## Target minimum direct gap among crystals that contain scandium

The question here is which of the 14 crystals that contain scandium comes to a minimum direct gap of 3.937 eV, to within 0.100 eV. Calculations are done one candidate at a time, with r2SCAN in GPAW. Earlier calculations give the following values of formation energy for the candidates:

```
candidate   structure  formation energy (eV/atom)
Y3Sc2InN6        P2/m                       −1.64
Na3ScF6        P2_1/c                       −3.51
LuScIn2O6       I-42m                       −2.32
Li2ScBiS4        C2/m                       −1.44
LaLuSc2O6          Pm                       −3.68
Y6ScAlN8         P2/m                       −1.81
ScTlSe2        I4/mcm                       −1.28
ScTaGe2O6       Fm-3m                       −2.09
ScGaCu2O4       P-3m1                       −2.02
Sc2AlBiO6          R3                       −2.97
ScNbO4          P-4m2                       −3.25
Sc3Zn2AlO8       R-3m                       −3.07
YScN2          P4/mmm                       −2.00
YSc4Al2N7          Cm                       −1.80
```

The choice was guided by earlier results for crystals that contain scandium: where the formation energy is higher, the minimum direct gap is mostly smaller.

First candidate: ScTlSe2, 1.596 eV. As the result falls short of the target, the next candidate has a lower formation energy. LuScIn2O6 (−2.32 eV/atom) yields 2.250 eV. Too low. Moving to a lower formation energy, the search takes Sc3Zn2AlO8, at −3.07 eV/atom, which returns 3.889 eV. As this is close enough to the target of 3.937 eV, no further crystals were examined.